The question is which of 11 crystals that contain aluminium reaches a volume per atom of 11.98 Å³, with a tolerance of 0.70 Å³. Candidates are calculated individually with PET-MAD-S 1.6 in UPET.

Known values of mean atomic mass for all candidates are listed here.

\begin{tabular}{lr}
\hline
candidate & mean atomic mass (u) \\
\hline
NbAlO4 (C2/m) & 30.6 \\
Ti2AlGa (Pmmm) & 48.1 \\
GaAlN2 (I-42d) & 31.2 \\
Al2InSb2As (I-4m2) & 81.2 \\
Al2Tl2SbAsP2 (Pm) & 90.2 \\
Rb2NaAlF6 (Fm-3m) & 33.5 \\
MgAlInTe2S2 (C2) & 69.3 \\
Al2Ru (P4/mmm) & 51.7 \\
AlIn3N4 (Cmmm) & 53.4 \\
Li2AlTl (Heusler) & 61.3 \\
Sc2Al2InN5 (R-3m) & 32.9 \\
\hline
\end{tabular}

The choice is guided by earlier results for crystals that contain aluminium: a larger volume per atom is mostly found where the mean atomic mass is higher.

For the first candidate, Li2AlTl, the volume per atom comes out as 17.68 Å³. Since the value is above the target, a crystal with a lower mean atomic mass is chosen next. This is Ti2AlGa (48.1 u), which gives 15.76 Å³. Above target. Next is Rb2NaAlF6, chosen for its lower mean atomic mass (33.5 u), with the result 14.15 Å³. The result is too high, so the next candidate has a lower mean atomic mass: NbAlO4, at 30.6 u. It gives 11.76 Å³. This crystal is the one that was looked for, and the search ends here.